The workflow calculates the longitudinal speed of sound of 10 crystals of space group P2/m, one at a time. It stops when a result lies within 0.1 km/s of 6.9 km/s. The calculations use PET-OMat-S in UPET.

Each candidate has a mean nearest-neighbour distance from earlier calculations. These values are collected in the following table.

| candidate | mean nearest-neighbour distance (Å) |
|---|---|
| Ni3Cu3Ir2 | 2.522 |
| CrMoTe2C2 | 2.180 |
| Mg3Zn3N4 | 1.981 |
| BaCaMg4Bi4 | 3.055 |
| Co2CuAg3 | 2.598 |
| HfNb2VN4 | 2.174 |
| NiCu2Ag | 2.624 |
| CrMo3N4 | 2.117 |
| W2Si3Ge | 2.608 |
| CoNiRu2Si8 | 2.349 |

The choice of candidates is guided by earlier results for crystals of space group P2/m. In these, the longitudinal speed of sound is mostly lower when the mean nearest-neighbour distance is larger.

1. The search starts with CoNiRu2Si8. The result is 6.2 km/s.
2. The value falls short of the target. A crystal with a smaller mean nearest-neighbour distance is chosen next: HfNb2VN4, at 2.174 Å. It gives 6.9 km/s.

Its result matches the target of 6.9 km/s within the tolerance. This crystal is the one sought.